Among 11 crystals that contain tin, which one comes to a transverse speed of sound of 1.842 km/s, within 0.040 km/s? To find out, PET-MAD-S 1.6 calculations are run in UPET 0.3.1, one crystal at a time.

Here are the mean nearest-neighbour distances of all candidates, taken from earlier calculations.

```
candidate	structure	mean nearest-neighbour distance (Å)
SnPb6S7	R-3m	2.976
Mg2SnPb2S5	R3m	2.774
CsKSnCl6	F-43m	2.713
ZnSnSeS	P4/mmm	2.762
Ge9Sn	Imm2	2.479
SnPbTeS	P4/mmm	3.088
SnPb3SeS3	Pm-3m	3.001
Sc2Sn2Te5	Cm	2.933
GeSn2N4	P2_1/m	1.923
Ba2SnS4	Ama2	2.586
GeSnPb2	P3m1	2.798
```

Earlier results for crystals that contain tin show that those with a larger mean nearest-neighbour distance mostly have a lower transverse speed of sound. This guides the choice of the next candidate. The search begins with SnPb3SeS3, whose transverse speed of sound is 1.944 km/s. That is above the target, so the next candidate has a larger mean nearest-neighbour distance: SnPbTeS, at 3.088 Å. It gives 1.840 km/s. Since this lies within the tolerance, the search ends with this crystal.